**Matching a wanted transverse speed of sound within crystals of four elements**

Among 11 crystals of four elements, we are looking for a transverse speed of sound of 1.2 km/s, within 0.1 km/s, calculating one candidate after another with MACE-MPA-0 in MACE 0.3.16.

The mean atomic mass is already known for every candidate and is listed below.

```
candidate,mean atomic mass (u)
CaRu2PbO6 (Imm2),54.5
ZnGeSnO4 (Pmma),45.8
HfSiSn2O8 (Cmmm),47.7
Cs2TaNbO6 (Fm-3m),63.6
Sn4Te2SeS5 (Cm),80.8
Ga2InBiO6 (P-3m1),55.9
LaNbSn2O6 (C2/m),56.5
Mg3ZnSi2O8 (R-3m),23.0
BaNb2PbO6 (P4mm),62.6
GaIn3SbAs3 (Pmm2),95.1
Ca2GaAgTe4 (I-42m),96.0
```

For crystals of four elements, past results suggest that a lower transverse speed of sound usually comes with a higher mean atomic mass. We pick candidates with that in mind. The first candidate is BaNb2PbO6, and it gives 2.8 km/s. The value is too high, so we went for Ca2GaAgTe4, which has a higher mean atomic mass of 96.0 u. It gives 1.2 km/s. This crystal meets the target of 1.2 km/s, which completes the search.